The net spin moment per atom of crystals of three elements: a screening for a target value

The search covers 12 crystals of three elements. The target is a net spin moment per atom of 0.907 μB with a tolerance of 0.070 μB, and each candidate is calculated singly with rSCAN in VASP. The geometries used here come from an earlier relaxation with PBEsol. The table below lists the density of states near the Fermi level for each candidate. These values come from earlier calculations.

```
candidate         structure  DOS within 0.2 eV of the Fermi level (states/eV per atom)
NiCu2Ag                R-3m                                                       0.48
BaRuO3     cubic perovskite                                                       0.25
PrCdHg2             Heusler                                                       1.97
Fe3NiSb4               P2/m                                                       0.78
AlCoPt2                 R3m                                                       0.53
Fe3Co3Pt2              Pmmm                                                       0.70
MnNi2Si             Heusler                                                       0.52
FeNiPt2              P4/mmm                                                       0.58
HfRuN2               P4/mmm                                                       0.49
SrFePt                 Imma                                                       0.55
Mn2FePt               F-43m                                                       0.76
FeCoPt                 C2/m                                                       0.77
```

In crystals of three elements, the net spin moment per atom has mostly increased with the density of states near the Fermi level in earlier results. The search relies on this tendency when choosing candidates.

First, FeNiPt2 is examined. Its net spin moment per atom is 1.267 μB.

The target lies below this value. The next crystal should have a lower density of states near the Fermi level, and HfRuN2, at 0.49 states/eV per atom, is chosen. Its result is 0.109 μB.

Since the result is too low, a candidate with a higher density of states near the Fermi level is chosen. SrFePt has a density of states near the Fermi level of 0.55 states/eV per atom and gives 0.918 μB.

With this result the sought crystal is found. The search is complete.